The aim is the strain along [1-100] under uniaxial stress at which Nb2CoCuSn2 (P3m1) has a mean nearest-neighbour distance of 2.646 Å (tolerance 0.002 Å). Runs were done with PBEsol in VASP 6.6.1. Only 0, +1.5, +3 and +4.5 % can be run, and nothing in between.

The initial calculation at +3 % gives 2.613 Å. The value so far is too low. Since stretching a crystal usually moves its atoms apart, the next setting to try is +4.5 %, which gives 2.645 Å. The target was 2.646 Å, and this result is within the tolerance, which ends the search.